Target: a minimum direct gap of 0.950 eV for WMoTeSe3 (P3m1), within 0.005 eV. Setting varied: strain along [11-20] under uniaxial stress. Each run is calculated with PBEsol in FLEUR. These calculations start from structures relaxed with another method, rev-vdW-DF2. The workflow accepts -2.25, -1.5, -0.75 and 0 % as settings and no others.

The initial run is made at -1.5 % and gives 0.983 eV. The result lies above the target. To find the direction, a second run at 0 % is needed, and it gives 0.913 eV. The last two runs define a straight line that meets the target at about -0.79 %. The nearest possible setting, -0.75 %, yields 0.948 eV. This value is close enough to the target, and the search stops here.